# The pressure at which Zr2Ni (I4/mcm) reaches the wanted c-axis Drude plasma energy

To find the pressure at which Zr2Ni (I4/mcm) has a c-axis Drude plasma energy of 3.07 eV (within 0.02 eV), I did a series of r2SCAN runs with the unnamed code. Bear in mind that the only settings available for runs are 0, 1.5, 3 and 6 GPa.

Starting at 0 GPa, I obtained 2.60 eV. The opening run took the setting at one limit of the range and fell short. Every remaining candidate therefore lay on one side, and 1.5 GPa came next, giving 2.73 eV. Drawing a straight line through the last two results gives about 5.4 GPa for the target. The closest setting I could use was 6 GPa, and there the result was 3.06 eV. That falls within the tolerance, so no further runs were needed.

All the runs are set out below in chronological order.

| pressure (GPa) | c-axis Drude plasma energy (eV) |
|---|---|
| 0 | 2.60 |
| 1.5 | 2.73 |
| 6 | 3.06 |